Here the search runs over 8 crystals of space group P-42m that contain phosphorus: the aim is a minimum optical phonon frequency of 86.46 cm⁻¹, within 3.00 cm⁻¹, and each candidate is calculated on its own with PBE in VASP 6.6.1. The mean nearest-neighbour distance of every candidate is known from earlier calculations and is listed here.

```
candidate  mean nearest-neighbour distance (Å)
In4SbAsP2                                2.652
B4Sb2AsP                                 2.096
Al4Sb2AsP                                2.509
B4SbAs2P                                 2.064
Al2GaInP4                                2.414
Ga4SbAsP2                                2.460
In4SbAs2P                                2.667
Ga4Sb2AsP                                2.512
```

Previous results for crystals of space group P-42m that contain phosphorus suggest a useful rule: where the mean nearest-neighbour distance is larger, the minimum optical phonon frequency is mostly lower. The search makes use of this.

We start with Ga4SbAsP2, which gives 71.28 cm⁻¹. To bring the value up, the next choice has a smaller mean nearest-neighbour distance: Al2GaInP4, at 2.414 Å, giving 80.47 cm⁻¹. Since the value is below the target, a crystal with a smaller mean nearest-neighbour distance comes next. B4Sb2AsP, whose mean nearest-neighbour distance is 2.096 Å, yields 134.92 cm⁻¹. The search ends here without a match. Judging by the results so far and the rule that steered the search, the crystal we are after should have a mean nearest-neighbour distance between 2.096 Å and 2.414 Å, yet none of the candidates still untried falls in that window. The nearest result came from Al2GaInP4, at 80.47 cm⁻¹.